Here we search among 8 crystals of space group P3m1 for a crystal with a band gap of 1.20 eV, give or take 0.05 eV. Each candidate is calculated separately with LDA in FLEUR MaX-R8.1. The geometry of each crystal was taken from a previous relaxation, which used PBE as its method.

We already know the mean atomic mass for all candidates, and it is listed below.

```
candidate  mean atomic mass (u)
Al3SbAs2                  58.76
GaAlAs2                   61.64
AlGaAsN                   46.41
Al2GaInN4                 36.82
In3SbAsP                  95.35
ZrHfN2                    74.43
RuMo                      98.51
MgSiN2                    20.10
```

A helpful pattern comes from earlier results for crystals of space group P3m1: when the mean atomic mass is higher, the band gap is mostly smaller. We use this to decide where to look.

1. For ZrHfN2, the first candidate, the result is 0.00 eV.
2. This is too low, so we next try a crystal with a lower mean atomic mass: MgSiN2, whose mean atomic mass is 20.10 u. It gives 1.54 eV.
3. From a linear estimate based on the last two results, the target lies at a mean atomic mass of about 32.09 u. Among those left, Al2GaInN4 is nearest (36.82 u) and gives 1.19 eV.

Since this result falls within the tolerance, we have found the crystal that matches 1.20 eV, after three runs.